**Tuning the mean nearest-neighbour distance of GaCuS2 (I-42d) by biaxial strain in the (110) plane**

At which biaxial strain in the (110) plane does the mean nearest-neighbour distance of GaCuS2 (I-42d) reach 2.2281 Å, within 0.0020 Å? I answer this question with calculations using LDA in SIESTA 5.4.2. The available data are limited to the settings -3.6, -2.4, -1.2 and 0 %.

The first run, at 0 %, gives 2.2642 Å.

It is known that stretching a crystal usually moves its atoms apart. With the current value too high, this points me towards -2.4 %, where the result is 2.2389 Å.

A straight line through the last two runs reaches the target at about -3.4 %. The nearest available setting is -3.6 %, and there I obtain 2.2282 Å.

With this result inside the tolerance, no further runs are needed. The search took three runs.